Here the task was to find, among 11 crystals of space group R3, a crystal with a band gap of 5.166 eV (tolerance 0.200 eV). We worked through them one by one with WC calculations in FLEUR. The structures we used had already been relaxed with PBEsol, a different method from the one used here. We already had the mean atomic mass for each candidate, as the table below shows.

```
candidate  mean atomic mass (u)
Li2TaSbO6                    41
Co3RuSi4                     49
Co3PtSi4                     61
TiCd2SnO6                    49
ZnCdSn2O6                    51
ScIn3O6                      49
ScAlO3                       24
Mg2SiSnO6                    29
ScAl3O6                      22
La3ScO6                      56
LuAlGa2O6                    44
```

For crystals of space group R3, earlier results suggested that when the mean atomic mass was higher, the band gap was mostly smaller. That steered the choice.

The search began with La3ScO6, at 3.965 eV. The value was too low. Next came Co3RuSi4, a crystal with a lower mean atomic mass (49 u), and it gave 0.000 eV. Co3RuSi4 broke the rule of thumb and moved away from the target, so more than mean atomic mass was at play. The search went on. With the result below the target, we chose ScAl3O6, which had a lower mean atomic mass at 22 u, and got 5.138 eV. So this crystal was the one, and the search ended.